## Screening crystals of four elements for a target formation energy

We sought, among 12 crystals of four elements, a crystal with a formation energy of -0.309 eV/atom to within 0.070 eV/atom. Candidates were calculated one after another with PBEsol using the unnamed code. For each candidate, the mean nearest-neighbour distance is already available from earlier calculations and is given in the table below.

```
candidate    structure  mean nearest-neighbour distance (Å)
ScZrAg5Hg         Amm2                               2.9082
Mg2SiGeO6         C2/m                               1.8768
LaZnNi2Si         I4mm                               2.4604
Sc2AlIn2N5         R3m                               2.2070
BSbAsP             R3m                               2.1366
Hf3Ge3N4O6        Amm2                               1.9530
Zn5PbTe5S         P3m1                               2.5854
AgAu2Pd2Pt        Amm2                               2.7795
Ta2NbVC2          P3m1                               2.1303
MnFe2Ni6Pt3       Pmm2                               2.5546
MgZn2Cd2O5          Cm                               2.0084
Al3GaIn2As6       P3m1                               2.4835
```

For crystals of four elements, earlier results indicate that the formation energy is mostly higher where the mean nearest-neighbour distance is larger. The search made use of this relation. The search started with MnFe2Ni6Pt3, whose formation energy comes out as -0.173 eV/atom. To lower the result, we selected a crystal with a smaller mean nearest-neighbour distance: Al3GaIn2As6, at 2.4835 Å. Its calculation yields -0.304 eV/atom. This agrees with the target of -0.309 eV/atom within the tolerance, so this crystal is the one sought, identified after two runs.